The question here is at which pressure the mean nearest-neighbour distance of TiNb4CN4 (R3m) reaches 2.176 Å, within 0.001 Å. It is answered with PET-OMat-S calculations in UPET. For this question the available runs cover 0, 2.5, 5 and 7.5 GPa only.

At 0 GPa, the starting point, the calculation yields 2.188 Å. Given that pressure usually brings the atoms closer together, a result that is too high calls for a move toward 2.5 GPa. The run there gives 2.182 Å. By a linear estimate from the last two runs, the target should lie near 5.0 GPa. Using the closest available setting, 5 GPa, gives 2.176 Å. This meets the target of 2.176 Å within the tolerance, and the search is complete.